Using the unnamed code with r2SCAN, the mean nearest-neighbour distance is calculated for candidates from 13 crystals of space group C2/m that contain silicon, one at a time, until one reaches 2.2996 Å within 0.0300 Å. The candidates, with their previously known mean atomic masses, are these:

| candidate | mean atomic mass (u) |
|---|---|
| WSiGe | 94.9 |
| Y2Si2O7 | 31.5 |
| WSiGe2O8 | 40.4 |
| ZrSiGe2O8 | 32.7 |
| Y2Si2Se7 | 71.5 |
| Si4Ge | 37.0 |
| Si3Sn | 50.7 |
| HfSi3O8 | 32.6 |
| VW3Si6Ge2 | 76.4 |
| Y2Si2S7 | 41.7 |
| Si2Sn | 58.3 |
| Co3Ir2Si10 | 56.1 |
| Co3PdSi8 | 42.3 |

Among crystals of space group C2/m that contain silicon, a higher mean atomic mass has mostly gone with a larger mean nearest-neighbour distance in earlier results. This trend is used to choose which candidate to try. WSiGe2O8 is taken first, and its mean nearest-neighbour distance is 1.8430 Å. The result lies below the target. The next choice, Y2Si2Se7, has a higher mean atomic mass of 71.5 u and gives 2.3647 Å. With the value above the target, a candidate with a lower mean atomic mass is needed, and Si2Sn (58.3 u) gives 2.4291 Å. Contrary to expectation, Si2Sn takes the value further from the target, which shows that the mean atomic mass does not determine everything. The search goes on. Since the result is above the target, Si3Sn is chosen next for its lower mean atomic mass of 50.7 u. Its result is 2.4114 Å. The result lies above the target. The next choice, Co3PdSi8, has a lower mean atomic mass of 42.3 u and gives 2.2996 Å. This meets the target of 2.2996 Å to within tolerance, and the search among the crystals ends.